Here the goal is a density of 3.98 g/cm³ for Si (P6_3/mmc), within 0.10 g/cm³, and the setting to vary is share of Si replaced by Ge. All runs use r2SCAN in the unnamed plane-wave code. Runs were only possible at 0, 25, 50, 75 and 100 %, so the answer is limited to those points.

The first run, at 0 %, gives 2.31 g/cm³.

With the first run at the end of the range already too low, the search could only move one way. Running 25 % gave 3.14 g/cm³.

Drawing a straight line through the last two points puts the target near 50 %. At 50 %, the closest setting available, the result is 3.93 g/cm³.

Close enough: the result is within tolerance, and three runs were needed in total.